The question is which of 17 crystals of space group R-3m has a density within 0.20 g/cm³ of 16.41 g/cm³. PBE calculations in the unnamed code are done for one candidate at a time.

The table lists the mean atomic mass of the candidates, which is already available.

| candidate | mean atomic mass (u) |
|---|---|
| Zr3H2 | 55.14 |
| TiGe | 60.25 |
| CsSc | 88.93 |
| Al2Cu3 | 48.92 |
| Cr | 52.00 |
| ScAlN2 | 24.99 |
| Ti2Al3N5 | 24.67 |
| LaCuTe2 | 114.41 |
| Os2F | 133.15 |
| Be2Si3 | 20.46 |
| PtTeSe3 | 111.92 |
| B3Se2 | 38.07 |
| Mg2Zn3O5 | 32.47 |
| Mn2SbN3 | 45.61 |
| Hf2Si3 | 88.25 |
| InP2 | 58.92 |
| InB3 | 36.81 |

Among crystals of space group R-3m, a higher mean atomic mass has mostly gone together with a higher density in earlier results, and the choice was made accordingly. The search begins with Be2Si3, which gives 2.65 g/cm³. The value is under the target. Next is Os2F, whose mean atomic mass is higher, at 133.15 u. The result is 16.53 g/cm³. The search ends here, as this crystal fits the target. In total, two runs were made.